### Adjusting pressure to reach a set electron mean free path at 300 K in TiC (rock salt)

Runs with PBEsol in the unnamed plane-wave code were made to find the pressure at which TiC (rock salt) had an electron mean free path at 300 K of 24.54 nm, within 0.20 nm. Runs were possible only at the following settings: 0, 3, 6 and 9 GPa.

The first run, at 9 GPa, gave 25.46 nm. A value that was too high came from the first run, which had used the setting at the end of the range. The search therefore continued with 6 GPa on the only side left, and this run gave 24.43 nm. This was within the tolerance of the target, and the search ended after two runs.